The question is which of 9 crystals of space group C2/m has a volume per atom of 11.088 Å³, within 0.800 Å³. The volume per atom is calculated with PET-MAD-S 1.6 in UPET 0.3.1, one candidate at a time.

Known values of mean atomic mass for the candidates are as follows.

| candidate | mean atomic mass (u) |
|---|---|
| La5AsN4 | 83 |
| Ga4Ru3 | 83 |
| ZnPtSe2 | 105 |
| Cs2SiS4 | 60 |
| BaZrSb6 | 120 |
| Cd3Te2Se | 112 |
| HfMoO5 | 51 |
| Cd6Te2Se3S | 100 |
| ZrTi4N5 | 35 |

For crystals of space group C2/m, earlier results link a higher mean atomic mass with a larger volume per atom in most cases, which indicates where to look next.

1. The first candidate is Cd3Te2Se, with a volume per atom of 26.430 Å³.
2. A value that is too high calls for a lower mean atomic mass, so HfMoO5, whose mean atomic mass is 51 u, is calculated next, giving 14.291 Å³.
3. From a linear estimate, the target should correspond to a mean atomic mass of about 35 u. Next is ZrTi4N5, whose mean atomic mass of 35 u is nearest to that, giving 10.107 Å³.

At this point the search is closed without a result. Its guiding rule and the values obtained so far require mean atomic mass between 35 u and 51 u. The untried candidates all lie outside this window. The nearest computed value was ZrTi4N5's, at 10.107 Å³.